The share of Ge replaced by Si is sought at which the lattice parameter a of LiFe3Co3Ge4 (R3m) comes to 4.968 Å, to within 0.007 Å. Runs use PET-OMat-S with UPET. Calculations are available only at 0, 25, 50, 75 and 100 %.

The first run, at 75 %, gives 4.901 Å.

Below target, direction unknown: a run at 50 % gives 4.943 Å.

A straight line through the last two runs reaches the target at about 35 %. The nearest available setting, 25 %, gives 4.972 Å.

This satisfies the tolerance. No more settings are tried.